Calculations with PET-OMAD-S, run in UPET, are used here to find the share of Ir replaced by Se that brings the lattice parameter a of IrO2 (rutile) to 4.4777 Å within 0.0010 Å. Here the choice is restricted: a run can be set up at 0, 6.25, 12.5 and 25 %, but nowhere else.

To begin with, a calculation at 12.5 % yields 4.4873 Å.
The value is above the target. With a single point the direction is unclear, so the next run is at 6.25 %, giving 4.4822 Å.
Going by a straight line through the last two runs, the target should be near 0.7 %. The nearest setting, 0 %, produces 4.4747 Å.
The two neighbouring settings 0 % and 6.25 % straddle the target of 4.4777 Å, but neither result is close enough to count. The smaller miss belongs to 0 %, with 4.4747 Å. Joining the two results with a straight line puts the target at about 2.5 %.